The task is to find, among 13 crystals that contain aluminium, a crystal whose effective hole mass is 1.101 mₑ, with a tolerance of 0.060 mₑ. Each candidate is calculated in turn using revPBE in SIESTA. All structures had first been relaxed with PBE, and the calculations were then done on them. The following table shows the band gap of the candidates, as found in earlier calculations.

```
candidate   structure  band gap (eV)
YSc4AlInN7       Imm2          0.695
AlFe2BiO6          R3          0.707
ScAlGa2O6          R3          3.872
Zn2Al2O5     P6_3/mmc          2.193
Sc2AlN3          C2/m          0.473
LaScAl2O6       P-3m1          3.550
AlGaInN3           Cm          1.301
Sc4AlIn2N7       Imm2          1.065
CaAl4PbS8        P422          3.204
Al4GaAs2P3       Imm2          1.529
HfAl2PbO6        Imm2          3.082
CaAl4PbSe8       P422          2.564
Al3Ga2InP6         Cm          1.632
```

For crystals that contain aluminium, previous results indicate that the effective hole mass is mostly larger where the band gap is larger. The search makes use of this when choosing the next crystal.

The search begins with LaScAl2O6, for which the calculation gives 1.701 mₑ. As the result lies above the target, the next choice is CaAl4PbSe8, with a smaller band gap of 2.564 eV. It gives 1.090 mₑ. The result fits the target, so this is the crystal in question. In all, two runs were made.